We seek, among 12 crystals that contain tungsten, a crystal with a density of 8.560 g/cm³ to within 0.400 g/cm³. Each candidate is calculated in turn with PBE, using GPAW. The table below lists the mean atomic mass, already known, for each of the candidates.

| candidate | mean atomic mass (u) |
|---|---|
| W2C (Pbcn) | 126.6 |
| TaW3 (P2/m) | 183.1 |
| Ti4AlW2Sn (R-3m) | 88.1 |
| W5Mo (Cmmm) | 169.2 |
| ZrWGe (P3m1) | 115.9 |
| TiW2 (I4/mmm) | 138.5 |
| TaWSi2Ge2 (P4/mmm) | 94.4 |
| WMo2C3 (P-6m2) | 68.6 |
| W3MoO12 (Amm2) | 52.5 |
| FeW3 (Fm-3m) | 151.8 |
| WSnTe8 (P422) | 132.3 |
| TiW (CsCl type) | 115.9 |

The candidates are chosen with a rule drawn from earlier results for crystals that contain tungsten, in which those with a higher mean atomic mass have mostly shown a higher density.

Taking TiW2 as the first candidate, we obtain a density of 14.277 g/cm³. As the last result is too high, we move to Ti4AlW2Sn, whose mean atomic mass is lower at 88.1 u, and obtain 8.796 g/cm³. The value lies within the tolerance, so this is the crystal the search was meant to find.